### AlGa5As6 (P3m1): band gap against biaxial strain in the (0001) plane

The biaxial strain in the (0001) plane is sought at which AlGa5As6 (P3m1) has a band gap of 0.31 eV, with a tolerance of 0.02 eV. Calculations with PBEsol in GPAW 26.7.0 decide the question. Calculations are available only at the following settings: -2.4, -1.2, 0 and +1.2 %.

The search begins at -2.4 %, where the value obtained is 0.66 eV. With -1.2 %, the next run gives 0.62 eV. This setting was chosen because the first run, made at the outermost available setting, gave a value above the target, which leaves settings on one side only. The previous step did not go far enough, so the setting is moved on in the same direction, to +1.2 %. This gives 0.32 eV. With this result the target of 0.31 eV is reached within the tolerance, and the search stops.